At which biaxial strain in the (0001) plane does the band gap of GaInTeSe (R3m) come to 0.833 eV, within 0.030 eV? Calculations with PBE+D3(BJ) in GPAW 26.7.0 give the answer. Keep in mind that runs exist for -3, -1.5, 0 and +1.5 % only.

The search begins with a run at -1.5 %. The result is 0.673 eV. This value is too low. With only one run we cannot tell in which direction to move, so we try -3 % next and get 0.833 eV. This is within the tolerance, so the search stops here.